The question is at which biaxial strain in the (10-10) plane the volume per atom of Ti3V2Si3 (P6_3/mcm) reaches 13.65 Å³, within 0.03 Å³. Calculations with PBEsol in VASP answer it. Calculations are available only at -3, -2, -1 and 0 %, so the answer must be chosen from these settings.

In the first run, at 0 %, the value obtained is 14.00 Å³. It is known that stretching a crystal usually gives it more volume. The present value is too high, so the search moves to −1 % and obtains 13.82 Å³. A straight line through the last two runs reaches the target near −1.9 %. The nearest available setting, −2 %, gives 13.63 Å³. With this result inside the tolerance, the search stops.